This search looked among 9 crystals that contain calcium for one with a band gap of 2.14 eV, within 0.20 eV. Candidates were calculated one after another using HSE06 in VASP. The crystal structures had been relaxed with PBE before these calculations.

The mean atomic mass of every candidate was already known and is listed below.

| candidate | structure | mean atomic mass (u) |
|---|---|---|
| Na2Ca2SbAs | Pmm2 | 53.8 |
| Ca2PbP2 | P-4m2 | 69.9 |
| CaCdF4 | Pmmn | 38.1 |
| CaLaAlO4 | I4mm | 38.6 |
| SrCaZrTiO6 | I-4 | 36.3 |
| CaTiSeO2 | P4/mmm | 39.8 |
| CaPdBr6 | R-3 | 78.2 |
| CaMg2Bi2 | P-3m1 | 101.3 |
| Ca3PCl3 | Pm-3m | 36.8 |

The choice of the next candidate was guided by earlier results for crystals that contain calcium: in these, a higher mean atomic mass was mostly found together with a smaller band gap.

First, Ca2PbP2 was calculated, giving 0.50 eV.

Being too low, this pointed to a crystal with a lower mean atomic mass. The choice was Na2Ca2SbAs, with 53.8 u, and it gave 0.00 eV.

Against expectation from the mean atomic mass, the result for Na2Ca2SbAs moved away from the target. The search continued with other candidates. To raise the value, a lower mean atomic mass was needed. Ca3PCl3, with a mean atomic mass of 36.8 u, came next and gave 2.84 eV.

From the last two results, a straight line pointed to a mean atomic mass of about 41.0 u. The remaining crystal closest to this was CaTiSeO2, with 39.8 u. Its result was 2.06 eV.

CaTiSeO2 met the target with 2.06 eV, after four runs.